We looked among 8 crystals of space group P6_3mc for one whose minimum direct gap came to 2.79 eV, within 0.07 eV, calculating one candidate after another with r2SCAN+D3(BJ) in VASP. The calculations started from structures that had already been relaxed with PBEsol.

Before the search, the mean atomic mass was on hand for all candidates:

| candidate | mean atomic mass (u) |
|---|---|
| MgTe | 76.0 |
| AlGa2N3 | 34.7 |
| ZnTe | 96.5 |
| NaSnN | 51.9 |
| CdTe | 120.0 |
| SiGeO4 | 27.5 |
| ZnHgSe2 | 106.0 |
| ZnS | 48.7 |

Previous calculations on crystals of space group P6_3mc had shown a tendency for the minimum direct gap to be smaller when the mean atomic mass was higher. That tendency guided which candidate came next.

First came AlGa2N3, and its minimum direct gap turned out to be 2.99 eV. Since the value was above the target, ZnS was tried next, with a higher mean atomic mass of 48.7 u. The result was 2.80 eV. This crystal met the target, and the search ended there.